Which of 8 crystals of space group Cm has a minimum direct gap of 0.89 eV, to within 0.01 eV? To answer this, the minimum direct gap is calculated with PBEsol in CP2K for one candidate at a time. The geometries were not optimised in this step, having previously been relaxed with PBE+D3(BJ).

The mean atomic mass of each candidate, already known, is listed in the following table.

```
candidate  mean atomic mass (u)
W4Te3Se5                    126
W2MoS6                       73
WMo2S6                       63
W2Mo2Se7S                    95
W4Se3S5                      94
WMoTe2S2                    100
W4Se7S                      110
Mo4Se7S                      81
```

For crystals of space group Cm, earlier results suggest that a higher mean atomic mass usually accompanies a smaller minimum direct gap, and the candidates are chosen with this in mind.

1. The first candidate is Mo4Se7S, for which the minimum direct gap comes out as 1.12 eV.
2. To lower the result, the search moves to a higher mean atomic mass, selecting W4Se7S (110 u). The value obtained is 1.16 eV.
3. For W4Se7S, the value departs from the target rather than approaching it. This shows that the mean atomic mass is not all that matters, and further candidates are considered. To lower the result, the search moves to a higher mean atomic mass, selecting W4Te3Se5 (126 u). The value obtained is 0.89 eV.

With this value, the crystal meets the target of 0.89 eV and the search is complete after three runs.